### Strain along [111] under uniaxial stress as a handle on the volume per atom of SiO2 (Fd-3m)

Task: find the strain along [111] under uniaxial stress at which the volume per atom of SiO2 (Fd-3m) reaches 16.313 Å³, within 0.020 Å³. Each trial is a non-SCC DFTB calculation in DFTB+. Keep in mind that calculations are possible at 0, +1.5, +3 and +4.5 % only.

The first run, at +3 %, gives 16.425 Å³. So far the result is too high, and it is known that stretching a crystal usually gives it more volume. The search therefore continues with +1.5 % and obtains 16.320 Å³. That is close enough to 16.313 Å³ to lie within the tolerance, so the search stops after two runs.